Among 11 bismuth-doped crystals that contain germanium, we looked for a crystal whose change in volume per atom came to 2.820 %, to within 0.200 %, running MACE-MPA-0 in MACE for one candidate at a time.

Here is the distance to the site's neighbours for each candidate, as known from earlier calculations.

| candidate | crystal structure | defect | mean distance to neighbours (Å) |
|---|---|---|---|
| Ge3N4 | P6_3/m | Bi-doped, cell of 28 atoms | 2.148 |
| Si3Ge2Sn | P3m1 | Bi-doped, +1% biaxial strain in the (0001) plane, cell of 24 atoms | 2.675 |
| SiGe2SnO8 | Cmm2 | Bi-doped, cell of 24 atoms | 2.166 |
| ZrGeO4 | I4_1/a | Bi-doped, cell of 24 atoms | 2.131 |
| Si11Ge | P3m1 | Bi-doped, cell of 48 atoms | 2.625 |
| SiGe3 | P-4m2 | Bi-doped, cell of 32 atoms | 2.692 |
| GeNi2O4 | spinel | Bi-doped, cell of 28 atoms | 2.327 |
| SiGe4 | I-4m2 | Bi-doped, cell of 30 atoms | 2.689 |
| Hf2SiGeO8 | I-4 | Bi-doped, cell of 24 atoms | 2.352 |
| CaMgSi2Ge2 | R3m | Bi-doped, cell of 24 atoms | 2.765 |
| GeSn2Te4 | P-1 | Bi-doped, cell of 35 atoms | 3.163 |

For bismuth-doped crystals that contain germanium, earlier results suggested that when the distance to the site's neighbours was larger, the change in volume per atom was mostly smaller. That steered the choice.

The first candidate was Bi-doped Ge3N4, and its change in volume per atom came out as 4.735 %.

It was too high, so we went for a crystal with a larger distance to the site's neighbours. That was Bi-doped Hf2SiGeO8, at 2.352 Å, and it came out at 3.710 %.

Joining the last two results with a straight line, we put the target at a distance to the site's neighbours of roughly 2.529 Å. We took Bi-doped Si11Ge, the closest one left at 2.625 Å, and got 1.121 %.

So this is where the search ended. From the results so far and the rule we followed, the crystal we wanted should have had a distance to the site's neighbours between 2.352 Å and 2.625 Å, but none of the untried candidates fell in that range. The closest we got was Bi-doped Hf2SiGeO8, at 3.710 %, and that was after three runs.